Screening crystals with the rock-salt structure for a given lattice parameter a

The search covers 9 crystals with the rock-salt structure, with the goal of a lattice parameter a of 5.57 Å to within 0.06 Å. Candidates are calculated one by one with PET-OMat-S+D3(BJ) as implemented in UPET 0.3.1.

The mean atomic mass of each candidate is already known and is listed in the table below.

| candidate | mean atomic mass (u) |
|---|---|
| NaI | 74.9 |
| CsF | 76.0 |
| RbBr | 82.7 |
| NaF | 21.0 |
| NaCl | 29.2 |
| BaS | 84.7 |
| YN | 51.5 |
| CaS | 36.1 |
| NaBr | 51.4 |

In earlier results for crystals with the rock-salt structure, those with a higher mean atomic mass mostly had a larger lattice parameter a. The search relies on this trend when choosing candidates. The search begins with NaI, and the calculation gives 6.37 Å. The result lies above the target, so the search turns to NaBr, whose mean atomic mass of 51.4 u is lower. Its calculated value is 5.89 Å. Drawing a straight line through the two most recent results points to a mean atomic mass near 35.7 u. Among the crystals left, CaS, at 36.1 u, is nearest, and its result is 5.64 Å. A straight line fitted to the previous two results reaches the target at a mean atomic mass of about 31.8 u. Of those not yet calculated, NaCl (29.2 u) comes nearest and yields 5.58 Å. Since this result is within the tolerance of the target value, the search among the candidates is complete.